The aim was to identify which of 9 crystals of space group P4/mmm had a mean nearest-neighbour distance of 2.036 Å within 0.030 Å. Candidates were calculated one after the other with PET-OMat-S in UPET 0.3.1. The table below gives the known mean atomic mass of each candidate.

| candidate | mean atomic mass (u) |
|---|---|
| TiTaAl6 | 49 |
| MnGa2Cu | 64 |
| VCo4Ni5 | 58 |
| TiZnGa2 | 63 |
| BaTi2PbO6 | 54 |
| Sr2MnCoO5 | 41 |
| Cd2TeSe | 108 |
| Mn2Co2N | 48 |
| Ti4NiRu5 | 76 |

Previous results on crystals of space group P4/mmm showed the mean atomic mass and the mean nearest-neighbour distance mostly rising together, those with a higher mean atomic mass having a larger mean nearest-neighbour distance. This guided the search. The first candidate was Cd2TeSe, with a calculated mean nearest-neighbour distance of 2.969 Å. As the result was too high, BaTi2PbO6 followed, with a lower mean atomic mass of 54 u. It gave 2.158 Å. Drawing a straight line through the last two results gave an estimated mean atomic mass of about 46 u. The closest remaining candidate was Mn2Co2N, with 48 u, which gave 2.019 Å. The search among crystals ended here, as this candidate matched the target within the tolerance.